Exercise: at which pressure does the band gap of TiO2 (C2/m) reach 2.787 eV, within 0.005 eV? We answer this with PBE calculations in VASP 6.6.1. Consider only 0, 2, 4 and 6 GPa, since runs at any other setting are not possible here.

The first run, at 0 GPa, gives 2.722 eV.

At the outermost setting the value is too low. The remaining candidates all lie on one side, and the next is 4 GPa. This run gives 2.784 eV.

This meets the target of 2.787 eV within the tolerance. The search ends after two runs.